## Search among crystals of space group Imm2 for a wanted maximum zone-centre phonon frequency without LO shift

The search covers 8 crystals of space group Imm2. Sought: a maximum zone-centre phonon frequency without LO shift of 620.7 cm⁻¹ within 10.0 cm⁻¹, calculated with PET-OMAD-S+D3(BJ) in UPET 0.3.1, one candidate per run.

Candidates and their mean nearest-neighbour distance from prior calculations:

```
candidate	mean nearest-neighbour distance (Å)
Al2In5As6N	2.4605
YScGaN3	2.1748
GaIn2As3	2.4900
GaIn2Sb3	2.6751
GaIn2N3	2.0082
In3SbAsP	2.6086
YScAlN3	2.1322
GaIn2P3	2.3983
```

Among crystals of space group Imm2, those with a larger mean nearest-neighbour distance have mostly had a lower maximum zone-centre phonon frequency without LO shift in earlier results. The choice follows this trend.

1. The first candidate, YScGaN3, gives 596.1 cm⁻¹.
2. Being below the target, this result points to a crystal with a smaller mean nearest-neighbour distance. YScAlN3, whose mean nearest-neighbour distance is 2.1322 Å, gives 617.4 cm⁻¹.

The target was 620.7 cm⁻¹, and this crystal meets it. Search stopped after two runs.